The task is to identify, among 13 crystals of three elements, one with an effective hole mass of 1.426 mₑ within 0.060 mₑ. Calculations with PBEsol in FLEUR are carried out for one candidate at a time. Structural relaxation had been carried out in advance with r2SCAN, and the resulting geometries were used as given. The minimum direct gap of each candidate is known from earlier calculations and is listed below.

| candidate | structure | minimum direct gap (eV) |
|---|---|---|
| Rb2CaH4 | I4/mmm | 3.12 |
| TiSiC2 | P3m1 | 1.02 |
| SrMgO2 | P4/mmm | 1.89 |
| Be2TeSe | I-42d | 2.10 |
| MgTiO3 | R3c | 3.63 |
| InAlSb2 | P3m1 | 0.30 |
| SrCa2As2 | P-3m1 | 1.66 |
| Al2SbAs | P-4m2 | 0.62 |
| InAlSb2 | R3m | 0.31 |
| Zn3SeS2 | I-4m2 | 1.64 |
| LiGaC | half-Heusler | 1.83 |
| Tl2SiF6 | Fm-3m | 4.78 |
| RbMgSb | P4/nmm | 1.13 |

The choice among the candidates draws on earlier results for crystals of three elements, in which those with a larger minimum direct gap mostly also have a larger effective hole mass. The search started from SrMgO2, for which the calculated effective hole mass is 1.103 mₑ. Since the value falls short of the target, the next candidate was chosen with a larger minimum direct gap. This is Rb2CaH4, at 3.12 eV, and the result was 1.465 mₑ. The result matches the target of 1.426 mₑ, so this is the crystal that was looked for.